Matching a target minimum direct gap within a set of crystals that contain strontium

Sequential rSCAN calculations in GPAW 26.7.0 are used to identify, among 11 crystals that contain strontium, a crystal with a minimum direct gap of 5.344 eV within 0.080 eV. Structural relaxation was performed with PBEsol before the property calculations. Known values of mean atomic mass for all candidates are as follows.

\begin{tabular}{lr}
\hline
candidate & mean atomic mass (u) \\
\hline
Sr2GaSbO6 (Fm-3m) & 46 \\
BaSrZrTiO6 (Pmm2) & 46 \\
SrHfO3 (R3m) & 63 \\
Sr2TaGaO6 (Fm-3m) & 52 \\
CsSrBr3 (Pnma) & 92 \\
SrCaTi2O6 (I-42m) & 32 \\
SrTiO3 (Amm2) & 37 \\
SrHfO3 (I4/mcm) & 63 \\
Sr2NbGaO6 (Fm-3m) & 43 \\
Sr2TiSnO6 (I4/m) & 44 \\
SrLi2PbH6 (P4/mmm) & 31 \\
\hline
\end{tabular}

Previous results for crystals that contain strontium establish a tendency for the minimum direct gap to be larger where the mean atomic mass is higher. The search makes use of this.

1. For SrCaTi2O6, the first candidate, the calculated minimum direct gap is 2.659 eV.
2. The result is too low. Next is a crystal with a higher mean atomic mass: SrHfO3 (R3m), with 63 u. It gives 4.739 eV.
3. The value falls short of the target. CsSrBr3, whose mean atomic mass is higher at 92 u, is calculated next. It gives 5.392 eV.

CsSrBr3 meets the target with 5.392 eV (target 5.344 eV), after three runs.